# A crystal with a set effective hole mass, chosen from crystals of space group Cm

The task is to find, among 13 crystals of space group Cm, a crystal whose effective hole mass lies within 0.06 mₑ of 3.14 mₑ. Candidates are calculated one after the other with PBE in CP2K. Before these calculations, the structures were relaxed with PBEsol.

The table below collects the minimum direct gap of the candidates, as found in earlier calculations.

```
candidate   minimum direct gap (eV)
ScAl3Ga2N6                      3.2
Al4AsP3                         1.7
Al7As3P4                        1.8
Sc3AlInN5                       1.5
CaGaTlN2                        0.7
ZnCd6Te6S                       0.7
ZrHf2TiO8                       3.2
GaIn2P3                         0.8
MgGe2SnN4                       1.4
Al4SbAs3                        0.9
InBN2                           0.9
Ga7As3P4                        1.2
Zn5CdSe3S3                      1.5
```

For crystals of space group Cm, earlier results indicate that the minimum direct gap and the effective hole mass tend to rise together: a larger minimum direct gap mostly means a larger effective hole mass. The choice of candidates follows this.

InBN2 is calculated first. Its effective hole mass is 0.39 mₑ.

The result is too low. Turning to a larger minimum direct gap, the next candidate is ZrHf2TiO8 (3.2 eV), which gives 3.16 mₑ.

With this, the search has found the crystal it was looking for after two runs.